W2MoSi6 (C222): choice of biaxial strain in the (100) plane for a target density

PBEsol calculations in VASP 6.6.1 are used to find the biaxial strain in the (100) plane that gives W2MoSi6 (C222) a density of 8.97 g/cm³. A result within 0.02 g/cm³ counts as a match. The choice of setting is limited to -1.6, -0.8, 0, +0.8 and +1.6 %.

The first run, at +0.8 %, gives 8.67 g/cm³. A value that is too low calls for a change of setting. It is known that stretching a crystal usually lowers its density. This points to 0 %. With 0 %, the value is 8.77 g/cm³. By a straight line through the last two results, the target lies at about -1.60 %. -1.6 % is the nearest setting that can be used. It gives 8.98 g/cm³. The result meets the target within the tolerance. No further runs are needed.